The target is a volume per atom of 8.19 Å³ for Al2O3 (R-3c), to within 0.02 Å³. The setting varied is biaxial strain in the (0001) plane, and each run uses rigid-ion Morse in LAMMPS 22 Jul 2025. The data cover the settings -2.25, -1.5, -0.75 and 0 % and no others.

The first run, at -1.5 %, gives 8.16 Å³.
It is known that stretching a crystal usually gives it more volume. With the current value too low, the next run uses -0.75 % and yields 8.25 Å³.
Settings -1.5 % and -0.75 % sit next to each other, and their results enclose 8.19 Å³ without either falling within the tolerance. Closest is -1.5 %, giving 8.16 Å³. A linear estimate puts the target at about -1.25 %.